The aim here is to find the pressure for which FeCoNi (I4mm) has a density of 9.02 g/cm³, within 0.03 g/cm³, using PBE calculations in VASP. Runs are limited to 0, 4, 8, 12 and 16 GPa, and no intermediate settings are available.

The first run, at 0 GPa, gives 8.58 g/cm³.
So far the value is too low. It is known that pressure raises the density. The search therefore moves to 8 GPa, which gives 8.92 g/cm³.
Drawing a straight line through the two most recent points gives about 10.4 GPa for the target. The closest setting we can use is 12 GPa, and it yields 9.08 g/cm³.
Between the neighbouring settings 8 GPa and 12 GPa the result passes the target of 9.02 g/cm³, but neither of them falls within the tolerance. Of the two, 12 GPa comes closest, with 9.08 g/cm³. Interpolating linearly, the target would be reached at about 10.5 GPa.